The following runs, performed with PBE in VASP, seek the biaxial strain in the (0001) plane that brings the band gap of AlIn3O6 (R3) to 1.629 eV, with a tolerance of 0.020 eV. Calculations are available only at the following settings: -1.6, -0.8, 0, +0.8 and +1.6 %.

Starting at 0 %, the value obtained is 1.565 eV. The value is too low, and one run alone does not indicate how the setting should change. A second calculation at -0.8 % yields 1.639 eV. With this result inside the tolerance, the search is complete after two runs. An interpolation between the calculated points places the exact value of 1.629 eV at roughly -0.692 %.